Setting the biaxial strain in the (0001) plane to reach a target band gap in AlN (wurtzite)

We sought the biaxial strain in the (0001) plane at which the band gap of AlN (wurtzite) reaches 4.117 eV, within 0.030 eV. The band gap was calculated with PBE+D4 in CP2K 2026.2. Only -1.5, -0.75, 0, +0.75 and +1.5 % are available as settings for the runs.

The run at 0 % gives 4.293 eV.
The value exceeds the target. A second run at -1.5 % gives 4.608 eV.
From a straight line through the last two results, the target lies at about +0.84 %. At +0.75 %, the closest setting, the value is 4.136 eV.
The target was 4.117 eV, and this result is within the tolerance. The search ended after three runs.